**The pressure that gives SrTe (rock salt) a chosen lattice parameter a**

The task is to find a pressure for SrTe (rock salt). At that pressure, the lattice parameter a should be 6.50 Å, within 0.01 Å. Calculations with PBEsol in VASP answer this. The settings at which a calculation may be performed are restricted to 0, 1, 2 and 4 GPa.

At 0 GPa, the first run yields 6.61 Å.

So far the result was too high. It is known that pressure usually shortens the lattice parameters. That pointed to 2 GPa as the next setting. The run gave 6.50 Å. The target is 6.50 Å, and this is within the tolerance. We stop here.